For SiGe3O8 (Immm) I look for the biaxial strain in the (001) plane at which the volume per atom comes to 8.927 Å³, within 0.020 Å³, using PBEsol+D3 calculations in SIESTA 5.4.2. The runs I have available cover -3, -2, -1 and 0 % and nothing in between.

I begin at 0 %, which gives 9.092 Å³.

So far the result is too high, and I know that stretching a crystal usually gives it more volume. That points me to -1 %. It gives 8.938 Å³.

That is within the tolerance, so I stop here.